Question: at which biaxial strain in the plane normal to [001] does the pressure of Si (diamond) reach −3 GPa, within 1 GPa? Calculations with PBEsol in the unnamed code answer it. The accessible settings are limited to -4.32, -2.62, -1.29 and +2.61 %.

Starting at −1.29 %, the result is 2 GPa. The result so far is too high. As stretching a crystal lowers the pressure in it, the search moves to +2.61 %, which yields −3 GPa. The result is close enough to −3 GPa, and the search is complete after two runs.